The question is at which biaxial strain in the (001) plane the density of Sn (I4_1/amd) reaches 6.929 g/cm³, within 0.030 g/cm³. It is answered by calculations with PBE in VASP 6.6.1. At settings other than -3, -1.5, 0, +1.5 and +3 %, no runs could be done.

At +1.5 %, the first calculation yields 6.813 g/cm³. It is known that stretching a crystal usually lowers its density. With the current value too low, the search therefore moves to 0 %, where the result is 6.944 g/cm³. Since this value satisfies the tolerance, the search terminates after two runs.